Biaxial strain in the (100) plane as a control parameter for the density of Si2GeO6 (C222)

For Si2GeO6 (C222), the biaxial strain in the (100) plane is sought at which the density comes to 2.866 g/cm³, with a tolerance of 0.008 g/cm³. Each run is a rigid-ion Morse calculation in LAMMPS. Calculations are available only at -3, -1.5, 0, +1.5 and +3 %.

Beginning at +1.5 %, the calculation returns 2.746 g/cm³. It is known that stretching a crystal usually lowers its density. Given a result that is too low, the search continued with −1.5 %, which gave 2.826 g/cm³. From a linear estimate through the last two points, the target lies at about −3.0 %. The next run therefore uses −3 % and gives 2.868 g/cm³. With this result inside the tolerance, the search is complete.